Search over shear strain between [001] and [100] for a target mean nearest-neighbour distance of YClO (P4/nmm)

At which shear strain between [001] and [100] does the mean nearest-neighbour distance of YClO (P4/nmm) come to 2.5122 Å, within 0.0010 Å? Runs with PBE in VASP were made to find out. Only the settings 0, +1.12, +2.25 and +3.38 % were available for the runs.

A first run at 0 % gave 2.5314 Å. After the first run at an extreme setting gave a value that was too high, the search was limited to settings on one side. The result for +2.25 % was 2.5166 Å. The last two runs, joined by a straight line, met the target near +2.9 %. The next run used +3.38 %, as near as was available, and gave 2.5092 Å. No setting met the tolerance. The target of 2.5122 Å lay between the results for the neighbouring settings +2.25 % and +3.38 %, but neither was close enough. The closer of the two was +3.38 %, with 2.5092 Å. A straight line between the two results reached the target at about +2.9 %.